Picking a crystal from the crystals with the wurtzite structure by its band gap

Using vdW-DF3-opt1 in Quantum ESPRESSO, I compute the band gap of one candidate after another among 9 crystals with the wurtzite structure until one is at 1.02 eV to within 0.07 eV. Earlier calculations give the following volumes per atom for the candidates:

| candidate | volume per atom (Å³) |
|---|---|
| BAs | 13.775 |
| SiGe | 21.234 |
| SiC | 10.464 |
| ZnSe | 22.214 |
| HgSe | 29.414 |
| GaN | 11.463 |
| ZnTe | 28.179 |
| InN | 15.551 |
| BP | 11.644 |

I go by a trend among crystals with the wurtzite structure: a larger volume per atom usually comes with a smaller band gap.

I started with GaN and got 1.78 eV.

That is too high, so next is a crystal with a larger volume per atom: SiGe, at 21.234 Å³. It gives 0.46 eV.

The linear estimate from the last two results is a volume per atom of about 17.089 Å³. The closest remaining candidate is InN, at 15.551 Å³, which gives 0.00 eV.

Against the rule of thumb, InN took the result further from the target, which shows the volume per atom is not all that matters. To bring the value up I chose BP, whose volume per atom of 11.644 Å³ is smaller. Its result is 0.99 eV.

This is within tolerance, so the search ends here after four runs.